Among 17 crystals of three elements, which one has a band gap of 2.6 eV, within 0.3 eV? To answer this, we calculate the band gap with HSE06@PBE in GPAW, one candidate after another. A prior relaxation with PBEsol provided the crystal structures. Below, the candidates appear with their known mean atomic mass.

| candidate | structure | mean atomic mass (u) |
|---|---|---|
| Cd5HgS6 | P3m1 | 80 |
| Cs2GeF6 | Fm-3m | 50 |
| CaCdF4 | R-3m | 38 |
| TaTl3Se4 | I-43m | 139 |
| Nb2PbO6 | R3 | 54 |
| SiCO4 | P2_1 | 17 |
| Al3GaSb4 | P-4m2 | 80 |
| CdSe2O5 | C2/c | 44 |
| Si3CO8 | C2/m | 19 |
| Ca4Cl5F3 | P-43m | 33 |
| CaZnS2 | Pmmn | 42 |
| CsRbS3 | Cmc2_1 | 63 |
| Y2Se2S | P-6m2 | 74 |
| Ga8AsP7 | R3 | 53 |
| ZrSnO4 | P2_1/c | 46 |
| Ga3AsP2 | I-4m2 | 58 |
| In2AsP | R3m | 84 |

We draw on earlier results for crystals of three elements. In these, a higher mean atomic mass usually comes with a smaller band gap. The search is guided accordingly.

The search starts with CaZnS2, which gives 3.3 eV.

The value is too high. A higher mean atomic mass is called for, so Cs2GeF6 comes next (50 u). The result is 8.6 eV.

The rule of thumb fails for Cs2GeF6. Its result lies further from the target. So the mean atomic mass is only a partial guide, and the search continues. As the result is too high, a candidate with a higher mean atomic mass is taken next. For TaTl3Se4 (139 u), the calculation gives 2.7 eV.

This crystal meets the requirement, and the search ends.